The aim was a density of 6.43 g/cm³ for Hf2S (P6_3/mmc), within 0.30 g/cm³, by varying the share of Hf replaced by Zr. Calculations used PET-OMat-S in UPET 0.3.1. Only 0, 37.5, 50, 87.5 and 100 % are available as settings for the runs.

At 0 %, the result is 11.06 g/cm³. An extreme setting was tried first. It gave a value that was too high, which left settings on one side only. The second run, with 50 %, gave 8.39 g/cm³. A straight line through the last two runs points to about 87 %. The run at 87.5 %, the nearest setting, gives 6.46 g/cm³. The target was 6.43 g/cm³, and this result is within the tolerance. The search ended after three runs.